Goal: the pressure where CuInS2 (I-42d)'s band gap comes to 1.382 eV, within 0.009 eV. Calculations are done with HSE06 in VASP 6.6.1. We can run the calculation at 0, 1.5, 3, 4.5 and 6 GPa only.

The first run is at 0 GPa. It gives 1.333 eV. The first run sat at an end of the range. Its value was too low. So only the settings on one side are left. We try 3 GPa next and get 1.432 eV.

From the last two runs, a straight line puts the target at about 1.5 GPa. The nearest setting is 1.5 GPa. There we get 1.388 eV. This meets the target 1.382 eV. No further runs are needed.

The runs are collected in the following table, in the order they were made.

| pressure (GPa) | band gap (eV) |
|---|---|
| 0 | 1.333 |
| 3 | 1.432 |
| 1.5 | 1.388 |